**Screening films that contain ruthenium for a target net spin moment per atom**

We look among 13 films that contain ruthenium for one with a net spin moment per atom of 1.456 μB, within 0.060 μB. The candidates are calculated one after the other with r2SCAN, using the unnamed code. The geometries were not relaxed with the method used here but beforehand with PBEsol.

Previous calculations provide the density of states near the Fermi level of each candidate, and the table below gathers them together.

```json
[
  {"candidate": "CoNiRu2(110)", "crystal structure": "Pmmm", "film": "8.4 Å", "DOS within 0.2 eV of the Fermi level (states/eV per atom)": 1.12},
  {"candidate": "Ti2Ru2SeO7(010)", "crystal structure": "–", "film": "13 Å, Se at the surface", "DOS within 0.2 eV of the Fermi level (states/eV per atom)": 0.38},
  {"candidate": "Co3Ru3Si3Ge2Sn(100)", "crystal structure": "–", "film": "14 Å, Sn at the surface", "DOS within 0.2 eV of the Fermi level (states/eV per atom)": 0.42},
  {"candidate": "Fe3Co5Ni5Ru2(010)", "crystal structure": "–", "film": "9 Å, Ru at the surface", "DOS within 0.2 eV of the Fermi level (states/eV per atom)": 1.06},
  {"candidate": "Th2Co3RuAs4(100)", "crystal structure": "–", "film": "8 Å, Ru at the surface", "DOS within 0.2 eV of the Fermi level (states/eV per atom)": 0.54},
  {"candidate": "AlCo3Ru2(001)", "crystal structure": "–", "film": "12 Å, Al at the surface", "DOS within 0.2 eV of the Fermi level (states/eV per atom)": 1.00},
  {"candidate": "CoNiPtRu(110)", "crystal structure": "P4mm", "film": "7.4 Å", "DOS within 0.2 eV of the Fermi level (states/eV per atom)": 1.14},
  {"candidate": "Ni4Pt3Ru2(001)", "crystal structure": "–", "film": "12 Å, Ru at the surface", "DOS within 0.2 eV of the Fermi level (states/eV per atom)": 1.11},
  {"candidate": "FeCo2Ru(001)", "crystal structure": "–", "film": "8 Å, Ru at the surface", "DOS within 0.2 eV of the Fermi level (states/eV per atom)": 0.68},
  {"candidate": "CoRu(001)", "crystal structure": "–", "film": "12 Å, Ru at the surface", "DOS within 0.2 eV of the Fermi level (states/eV per atom)": 1.26},
  {"candidate": "MnCo3Ru2(001)", "crystal structure": "–", "film": "12 Å, Mn at the surface", "DOS within 0.2 eV of the Fermi level (states/eV per atom)": 1.03},
  {"candidate": "CaRuO3(100)", "crystal structure": "Pnma", "film": "8.3 Å", "DOS within 0.2 eV of the Fermi level (states/eV per atom)": 0.20},
  {"candidate": "CoRuSi2(001)", "crystal structure": "P2_1", "film": "13.7 Å", "DOS within 0.2 eV of the Fermi level (states/eV per atom)": 0.32}
]
```

Within films that contain ruthenium, earlier calculations suggest that a higher density of states near the Fermi level usually comes with a larger net spin moment per atom. That tendency guides which candidate is tried next.

1. For the first candidate, Ti2Ru2SeO7(010), the net spin moment per atom comes out at 0.332 μB.
2. The result is below the target. We therefore move to a higher density of states near the Fermi level and take Fe3Co5Ni5Ru2(010) (1.06 states/eV per atom), which gives 1.544 μB.
3. Assuming a straight line through the last two results gives an estimated density of states near the Fermi level of 1.01 states/eV per atom. Of the candidates still open, AlCo3Ru2(001), with 1.00 states/eV per atom, is closest. It gives 0.785 μB.
4. That is too low, so the next candidate is a crystal with a higher density of states near the Fermi level: MnCo3Ru2(001), whose density of states near the Fermi level is 1.03 states/eV per atom. It gives 1.446 μB.

This crystal meets the requirement, and the search is complete.